Search over pressure for BN (P6_3/mmc). Target effective electron mass: 0.55 mₑ within 0.01 mₑ. Each run is a GFN1-xTB calculation in tblite. The choice is limited to 0, 1.5, 3 and 4.5 GPa. Runs at other settings are not possible.

The first run is at 0 GPa. It gives 0.71 mₑ. Run one was at an extreme setting. The value was above the target. Only one direction is left to search. 1.5 GPa was tried next. Result: 0.59 mₑ.

Not far enough yet. Going on to 3 GPa gives 0.53 mₑ. The target 0.55 mₑ lies between the results for 1.5 GPa and 3 GPa. These two are neighbours among the available settings. Both results are outside the tolerance. The closest is 3 GPa, at 0.53 mₑ. Linear interpolation puts the target at about 2.5 GPa.